The question for Si4Ge2C (Cm) is this: at which biaxial strain in the (010) plane does its density come to 3.904 g/cm³, within 0.008 g/cm³? Calculations with LDA in the unnamed plane-wave code will tell us. The calculations, however, can be carried out only at -3, -2, -1 and 0 %, so any answer has to come from among these settings.

We begin at -1 %, where the calculation yields 3.797 g/cm³. To correct a value that is too low, we use the fact that stretching a crystal usually lowers its density. It points to -3 % as the next setting, for which we find 3.904 g/cm³. That falls within the tolerance, so no further runs are needed, and the search is complete after two runs.